Selection by band gap among crystals that contain barium

Of 13 crystals that contain barium, the one whose band gap equals 5.7 eV to within 0.2 eV is to be identified. Calculations are done singly, with HSE06@PBE using GPAW 26.7.0. Structural relaxation was carried out separately, with LDA, before the present calculations. The mean atomic mass of each candidate, known beforehand, is given in the table below.

| candidate | structure | mean atomic mass (u) |
|---|---|---|
| BaCaPt3O8 | R3m | 68.51 |
| BaCl2 | Pnma | 69.41 |
| BaCdPF | P4/nmm | 74.93 |
| Ba4Zr3HfO12 | Im-3m | 59.67 |
| Ba2PCl | R-3m | 85.27 |
| Ba4HfSnO8 | C2/m | 69.61 |
| Ba3W2O9 | R-3c | 65.98 |
| Ba2TaBiO6 | I4/m | 76.06 |
| Ba2InSbSe5 | Cmc2_1 | 100.68 |
| BaCdSbF | P4/nmm | 97.62 |
| BaSrHf2O6 | P4/mmm | 67.79 |
| Ba4Zr3SnO12 | Im-3m | 56.68 |
| BaO | rock salt | 76.66 |

Among crystals that contain barium, a higher mean atomic mass has in earlier results mostly gone with a smaller band gap, and the selection is made accordingly. Starting with Ba2TaBiO6, the result was 3.8 eV. As the value is too low, the search moved to a lower mean atomic mass, choosing Ba3W2O9 (65.98 u). The calculation gave 5.3 eV. Drawing a straight line through the previous two results pointed to a mean atomic mass of about 63.29 u. Among those left, Ba4Zr3HfO12 (59.67 u) was closest. Its result was 5.2 eV. The result for Ba4Zr3HfO12 moved away from the target, contrary to the rule of thumb. The mean atomic mass is evidently not the sole factor. The search continues. As the value is too low, the search moved to a lower mean atomic mass, choosing Ba4Zr3SnO12 (56.68 u). The calculation gave 5.7 eV. This identifies the crystal in question, and no further candidates were examined.